Which of 14 crystals that contain palladium has a volume per atom of 11.7 Å³, within 0.5 Å³, is settled here by calculating the candidates one after another with PBEsol in the unnamed code. Each candidate's mean atomic mass is known in advance, as the following table shows.

| candidate | structure | mean atomic mass (u) |
|---|---|---|
| AgAu2Pd | F-43m | 152 |
| CoNi2Pd | C2/m | 71 |
| ZnPd5Se | P4/mmm | 97 |
| Ni4Pd3Pt4Si5 | Pm | 92 |
| FePd3B4 | Pm | 52 |
| Pd3Mo | I4/mmm | 104 |
| VPdPt | Pmmm | 117 |
| NiPdB | P4/nbm | 59 |
| La2Pd2Bi | P4/mbm | 140 |
| Ta2Pd5Ir5 | P2/c | 155 |
| FePd | C2/m | 81 |
| VPdPt | Fddd | 117 |
| AgPd2Sn | Heusler | 110 |
| In2Au2PdSb | R3m | 142 |

As earlier results for crystals that contain palladium show, those with a higher mean atomic mass tend to have a larger volume per atom, which serves as a guide in choosing candidates.

First, Ta2Pd5Ir5 is calculated, giving a volume per atom of 14.7 Å³.

With the value too high, La2Pd2Bi follows, having a lower mean atomic mass of 140 u. It gives 24.5 Å³.

Contrary to expectation, the value for La2Pd2Bi moves away from the target. Clearly mean atomic mass is not the only factor, and the search continues. Next comes FePd3B4, chosen for its lower mean atomic mass of 52 u because the last result was too high, and it yields 9.6 Å³.

A straight line through the last two results puts the target at a mean atomic mass of about 64 u. Of the candidates left, NiPdB comes nearest at 59 u, and it gives 10.1 Å³.

According to a linear estimate from the last two results, the target lies at a mean atomic mass of about 81 u. Among those left, FePd is nearest (81 u) and gives 13.2 Å³.

Linear estimation from the last two results gives a mean atomic mass of about 70 u. Of the remaining crystals, CoNi2Pd, at 71 u, lies nearest, and it yields 11.6 Å³.

Here the tolerance is met, and this crystal is the one that was looked for.